Which of 15 crystals of space group Fd-3m has a formation energy of −1.2800 eV/atom, within 0.2000 eV/atom? The formation energy is calculated with PBEsol in CP2K, one candidate at a time. Earlier calculations give the mean nearest-neighbour distance of each candidate, as listed below.

```
candidate,mean nearest-neighbour distance (Å)
SiO2,1.62
RbSbP2,3.07
NaSbP2,3.06
Si3N4,1.81
SnO2,1.93
GeO2,1.73
AgSbO3,2.14
Ge3N4,1.95
LiGa,2.67
Sc2Ti2O7,1.98
VAgO3,1.99
TaAgO3,2.10
Ca2Ta2O7,2.04
CsSbP2,3.07
LiIn,2.95
```

Earlier results for crystals of space group Fd-3m link mean nearest-neighbour distance and formation energy: where the mean nearest-neighbour distance is larger, the formation energy is mostly higher. This rule guides the search. RbSbP2 comes first. Its formation energy is 0.6070 eV/atom. That is too high, so a crystal with a smaller mean nearest-neighbour distance comes next: AgSbO3, with 2.14 Å. It gives −0.7944 eV/atom. Linear estimate from the last two results: a mean nearest-neighbour distance of about 1.82 Å. The closest remaining candidate is Si3N4, at 1.81 Å, giving −1.1774 eV/atom. It is therefore the crystal that was sought, and no further candidates need checking.